## Controlling the volume per atom of HfTi4N5 (Immm) by pressure

For HfTi4N5 (Immm), we seek the pressure at which the volume per atom comes to 9.68 Å³ within 0.02 Å³, using SevenNet-l3i5 calculations in SevenNet 0.13.0. Calculations are available only at 0, 4, 8, 12 and 16 GPa, so the answer must be chosen from these settings.

Starting at 0 GPa gives 10.06 Å³.

It is known that pressure lowers the volume per atom. The present value is too high, so the search moves to 8 GPa and obtains 9.80 Å³.

A straight line through the last two runs reaches the target near 11.7 GPa. The nearest available setting, 12 GPa, gives 9.68 Å³.

The result is within the tolerance, which ends the search after three runs.